# Target volume per atom for CeO2 (fluorite): search over the pressure

This page records a search for the pressure that gives CeO2 (fluorite) a volume per atom of 12.65 Å³, within 0.03 Å³. All runs were made with PBEsol in CP2K. No settings other than 0, 2.5, 5 and 10 GPa are accessible for the runs.

At 0 GPa, a value of 13.25 Å³ is found in the first run. Because pressure lowers the volume per atom, a value that is too high indicates on which side the next setting should lie. The setting 2.5 GPa was taken and yielded 13.08 Å³. The linear estimate from the last two runs is about 8.8 GPa. At 10 GPa, the closest setting available, 12.65 Å³ is obtained. The target of 12.65 Å³ is reached within the tolerance. No further settings were tried.